The target is a transverse speed of sound of 4.94 km/s, with a tolerance of 0.09 km/s, and the candidates are 10 crystals of space group R-3m. Their transverse speed of sound is calculated one by one with MACE-MPA-0 in MACE. Earlier calculations give the mean nearest-neighbour distance for each candidate, as shown in the following table.

| candidate | mean nearest-neighbour distance (Å) |
|---|---|
| NaSbS2 | 2.830 |
| YSc2GaN4 | 2.257 |
| YSc2AlN4 | 2.239 |
| Ti2V2WC5 | 2.121 |
| Ti2Co3Pt3 | 2.674 |
| LaCuPO | 2.367 |
| Mg2ScAl3O8 | 1.959 |
| Zr2TiNb2N5 | 2.223 |
| Zr2V3N5 | 2.137 |
| YSc2InN4 | 2.316 |

For crystals of space group R-3m, it is known from earlier results that the mean nearest-neighbour distance and the transverse speed of sound mostly move in opposite directions: those with a larger mean nearest-neighbour distance tend to have a lower transverse speed of sound. This served as a guide in choosing.

Starting with NaSbS2, the calculated transverse speed of sound is 2.52 km/s.

The value falls short of the target, and the search therefore moves to a smaller mean nearest-neighbour distance. For Zr2V3N5, with a mean nearest-neighbour distance of 2.137 Å, the result is 3.97 km/s.

Since the result lies below the target, the next candidate should have a smaller mean nearest-neighbour distance. This is Mg2ScAl3O8, with 1.959 Å, and its calculation gives 5.04 km/s.

This is too high, so a crystal with a larger mean nearest-neighbour distance is tried next: Ti2V2WC5, whose mean nearest-neighbour distance is 2.121 Å. It gives 4.95 km/s.

Since this lies within the tolerance, the crystal in question is the one sought, and the search stops after four runs.